# Selection of a crystal with a chosen band gap from crystals that contain calcium

The search concerns 13 crystals that contain calcium. The aim is to find one with a band gap of 4.262 eV ± 0.300 eV, calculating the candidates one at a time with HSE06@PBE in GPAW. Relaxation of the structures was done separately, with PBEsol, before the present calculations. The mean atomic mass of each candidate is already known and is listed below.

```
candidate	mean atomic mass (u)
CaMg2CdS4 (Cm)	41.17
CaZr2SnO6 (P4/mmm)	43.72
SrCaBrN (P2/m)	55.40
CaZnF4 (Cmmm)	30.24
SrCaSn (Pnma)	82.14
CaGeN2 (I-42d)	35.18
CsCaF3 (cubic perovskite)	46.00
BaCaHf2O6 (P4/mmm)	63.04
CaLiAlF6 (P-31c)	20.89
CaZnS2 (Pmmn)	42.39
CaMg3O4 (Pm-3m)	22.12
CaBeSeS (P3m1)	40.03
CaSbCN (R3m)	46.96
```

The choice is guided by earlier results for crystals that contain calcium. In these, a higher mean atomic mass mostly accompanies a smaller band gap.

1. CaSbCN is calculated first and gives a band gap of 0.831 eV.
2. The result falls short of the target. The next candidate should have a lower mean atomic mass, and CaZnF4, at 30.24 u, is chosen. It yields 7.472 eV.
3. By a linear estimate from the last two results, the target corresponds to a mean atomic mass near 38.32 u. CaBeSeS, with 40.03 u, is the closest remaining candidate and gives 2.541 eV.
4. A linear estimate places the target at a mean atomic mass of about 36.61 u. Among those not yet calculated, CaGeN2 comes closest with 35.18 u. It yields 4.064 eV.

The result matches the target of 4.262 eV within the tolerance. This crystal is the one looked for.